For InCuO2 (P6_3/mmc), the pressure is to be found at which the lattice parameter a equals 3.224 Å to within 0.004 Å. The question is answered by calculations with PBEsol, using VASP. No settings other than 0, 2, 4 and 8 GPa were considered in the calculations.

The search is started at 0 GPa, where 3.310 Å is obtained. The next run used 4 GPa, which gave 3.264 Å. This setting was chosen on the side indicated by physics, since pressure usually shortens the lattice parameters and the preceding value was too high. The last two runs, joined by a straight line, place the target at about 7.5 GPa. At 8 GPa, the nearest setting available, 3.224 Å is obtained. The target 3.224 Å is thereby reached within the tolerance, and no further runs were made.